The aim was to find the share of Ti replaced by Zr at which the density of HfTiO (P2/m) came to 9.963 g/cm³, within 0.020 g/cm³. The runs used PBEsol in VASP. Only a fixed set of settings was available for the simulations: 0, 25, 50, 75 and 100 %.

The search began at 50 %, which gave 10.097 g/cm³. Too high, and with only one point the direction was unknown. A second run at 0 % gave 9.956 g/cm³. The value was within the tolerance of the target, which ended the search after two runs. Interpolated from the runs, the setting for exactly 9.963 g/cm³ came out at about 2.5 %.